This search targets a mean nearest-neighbour distance of 1.96 Å, within 0.04 Å, among 11 crystals of three elements. Each candidate is calculated separately with MS2 in VASP. Known values of mean atomic mass for the candidates are as follows.

| candidate | mean atomic mass (u) |
|---|---|
| CsPbI3 (Cmcm) | 144.16 |
| NaMgSb (P4/nmm) | 56.35 |
| In4BiP3 (P-43m) | 95.15 |
| MgSiO3 (R-3) | 20.08 |
| GaInO3 (R3c) | 46.51 |
| PdIrGe (P-62m) | 123.76 |
| SrSb2O6 (P-31m) | 47.46 |
| Si3Ge5Sn2 (I-4m2) | 68.48 |
| CuBiH4 (R-3m) | 46.09 |
| Zr3HfN4 (Pm-3m) | 63.52 |
| TaInO4 (P2/c) | 59.96 |

Guided by earlier results for crystals of three elements, in which the mean nearest-neighbour distance is mostly larger where the mean atomic mass is higher, the search proceeds accordingly. First, CuBiH4 is calculated, yielding 1.85 Å. The value is too low. Next comes NaMgSb, with a higher mean atomic mass of 56.35 u, giving 2.97 Å. Drawing a straight line through the last two results suggests a mean atomic mass near 47.10 u. The nearest remaining candidate is SrSb2O6 (47.46 u), giving 2.06 Å. Linear estimation gives a mean atomic mass of about 46.48 u for the target. Among the candidates left, GaInO3 lies nearest at 46.51 u, and its result is 1.97 Å. No further candidates need to be examined, since this crystal meets the tolerance.